Our target is a minimum direct gap of 4.0 eV, within 0.1 eV, among 9 crystals of space group P2_1/c. Candidates are calculated one at a time with r2SCAN in VASP. The geometries used throughout were relaxed beforehand with PBEsol, a different method from the one used for the properties.

The mean atomic mass of each candidate is already available, as the following table shows.

```
candidate  mean atomic mass (u)
FeSbTe                    101.7
WTeO6                      50.9
ZrO2                       41.1
WS3                        70.0
CaLa2TiO6                  46.2
YScAl2O6                   28.4
La2ZrPbO6                  67.2
ZrHfS4                     66.3
ZrS2                       51.8
```

Earlier results for crystals of space group P2_1/c show that those with a higher mean atomic mass mostly have a smaller minimum direct gap, and we use this to guide the choice among them. First in line is ZrS2. Its minimum direct gap is 1.2 eV. To bring the result up, we pick a crystal with a lower mean atomic mass, namely YScAl2O6 (28.4 u), and obtain 4.0 eV. That result lies within the tolerance, which makes this crystal the one sought. The search took two runs in total.